This entry tracks the search for the biaxial strain in the (001) plane that brings the volume per atom of MnCo7 (P4/mmm) to 11.15 Å³, within 0.03 Å³, using PET-OMat-S calculations in UPET 0.3.1. The available runs cover -2.4, -1.2, 0, +1.2 and +2.4 %, and nothing in between or beyond.

At +2.4 %, the first result is 11.25 Å³. So far the result is too high. We know that stretching a crystal usually gives it more volume, so the search moves to 0 %. That run gives 11.05 Å³. Going by a straight line through the last two runs, the target should be at about +1.2 %. Running at the nearest setting, +1.2 %, gives 11.17 Å³. That is within the tolerance, so the search stops here.